This search targets a volume per atom of 15.04 Å³ (within 0.04 Å³) for HfIn2GeO7 (Cm) by varying the biaxial strain in the (001) plane. All runs use MACE-MPA-0 in MACE. Calculations were feasible at -3, -1.5, 0, +1.5 and +3 % and at no other setting.

The initial run at 0 % gives a value of 14.62 Å³. At this point my result was too low. It is known that stretching a crystal usually gives it more volume, so the next setting I chose was +1.5 %, and it yielded 14.83 Å³. A straight line through the last two runs reaches the target at about +3.0 %. The nearest available setting is +3 %, which gives 15.02 Å³. The result agrees with 15.04 Å³ within the tolerance, which concluded the search. In total I made three runs.

The following table collects these runs in the order I made them.

```
strain (%)  volume per atom (Å³)
0                          14.62
1.5                        14.83
3                          15.02
```